## Target strain normal to the plane of Fe2CoNi (P4/mmm) and the corresponding biaxial strain in the (100) plane

A strain normal to the plane of 1.476 %, within 0.200 %, was sought for Fe2CoNi (P4/mmm) by varying the biaxial strain in the (100) plane. All runs were performed with PET-OMat-S in UPET 0.3.1. Calculations can be performed only at the following settings: -1, -0.5, +0.5 and +1 %.

The search was begun at +0.5 %, where -0.980 % was obtained.

Because a crystal that is stretched in a plane usually gets thinner across it, a value that is too low indicates on which side the next setting should lie. Accordingly, -1 % was tried, with a result of 1.933 %.

Since the target falls between the values obtained at -1 % and +0.5 %, the next run was placed at -0.5 %, giving 0.978 %.

No setting was found to meet the target. Results for -1 % and -0.5 %, which are adjacent among the available settings, enclose 1.476 %, yet both lie outside the tolerance. Linear interpolation places the target near -0.76 %. The closest result, 1.933 %, was obtained for -1 %.